Target: a minimum direct gap of 2.65 eV, within 0.20 eV. Candidates: 13 crystals of three elements. Method: PBE0@PBE in GPAW, one calculation at a time. The geometries come from an earlier relaxation with PBE.

Known beforehand: the mean atomic mass of every candidate.

| candidate | mean atomic mass (u) |
|---|---|
| BaPbF4 (R-3m) | 70.09 |
| SnPb2Te4 (Ama2) | 149.07 |
| GaAlP2 (P3m1) | 39.66 |
| SnPb2Se4 (Ama2) | 121.28 |
| Si3Ge3N8 (Imm2) | 29.59 |
| Si3SnO8 (Immm) | 27.58 |
| SrZrO3 (R3m) | 45.37 |
| GeSiO3 (cubic perovskite) | 29.74 |
| Hf3SnO8 (P-4m2) | 65.18 |
| W3MoO12 (Pmmm) | 52.47 |
| BaCd2P2 (P-3m1) | 84.82 |
| ZrGeO4 (I4_1/a) | 37.98 |
| LaIn2N3 (P-3m1) | 68.43 |

Earlier data on crystals of three elements help here. Those with a higher mean atomic mass tend to have a smaller minimum direct gap. So the mean atomic mass points to the next candidate. For ZrGeO4, the first candidate, the calculation gives 6.60 eV. Too high. Next comes a crystal with a higher mean atomic mass, SnPb2Se4 (121.28 u). Result: 2.71 eV. The result is within the tolerance. The search ends with this crystal.